Finding a desired surface energy among films that contain platinum

We look among 17 films that contain platinum for one with a surface energy of 1.3 J/m², within 0.1 J/m². The surface energy is calculated for one candidate at a time, with MEAM in LAMMPS. Known values of mean nearest-neighbour distance from earlier calculations:

\begin{tabular}{lrrr}
\hline
candidate & crystal structure & film & mean nearest-neighbour distance (Å) \\
\hline
Cu2Pt(11-20) & P-3m1 & 6.7 Å & 2.504 \\
Ni2Pt(100) & Immm & 4.0 Å & 2.451 \\
Ni3Pt(111) & Cu3Au type & 4.2 Å & 2.504 \\
Ni6Pt(100) & C2/m & 5.0 Å & 2.491 \\
TiPt8(001) & I4/mmm & 3.9 Å & 2.689 \\
TiPt3(111) & Cu3Au type & 4.5 Å & 2.763 \\
Cu5Pt(010) & Cmmm & 16.1 Å & 2.559 \\
CoPt(11-20) & WC type & 5.4 Å & 2.564 \\
CoPt3(111) & Cu3Au type & 6.6 Å & 2.695 \\
Ni3Pt2(001) & C2/m & 8.4 Å & 2.483 \\
CuPt(10-10) & R-3m & 4.7 Å & 2.521 \\
AlPt(001) & P2\_13 & 7.3 Å & 2.465 \\
Al2Pt(111) & antifluorite & 10.2 Å & 2.544 \\
Al3Pt2(10-10) & P-3m1 & 11.0 Å & 2.538 \\
VPt3(100) & I4/mmm & 7.7 Å & 2.672 \\
PtMo(001) & Pmma & 9.8 Å & 2.720 \\
FePt(101) & P4/mmm & 8.7 Å & 2.605 \\
\hline
\end{tabular}

In earlier results for films that contain platinum, a higher surface energy mostly comes with a larger mean nearest-neighbour distance. Candidates are chosen with this in mind. We start with Al2Pt(111). It gives 0.6 J/m². Below the target, the search moves to a larger mean nearest-neighbour distance and takes VPt3(100) (2.672 Å). This gives 2.6 J/m². A straight line gives about 2.589 Å for the mean nearest-neighbour distance. Among the remaining crystals, FePt(101) (2.605 Å) is nearest. The result is 2.3 J/m². Too high, so a crystal with a smaller mean nearest-neighbour distance is tried: Cu5Pt(010), at 2.559 Å, which gives 1.3 J/m². This crystal matches the target of 1.3 J/m². No further candidates are needed.